Calculations with PBEsol, performed in VASP, were used to establish at which share of Pt replaced by Ni the density of TiPtGe (half-Heusler) came to 10.09 g/cm³ within a tolerance of 0.20 g/cm³. Only the settings 0, 25, 50, 75 and 100 % were accessible to the calculations.

The search began at 25 %, where the result was 9.37 g/cm³. Being too low, the result called for a second run, since one run alone did not indicate the direction. At 0 %, the value was 10.11 g/cm³. This met the target of 10.09 g/cm³ within the tolerance, and no further runs were made.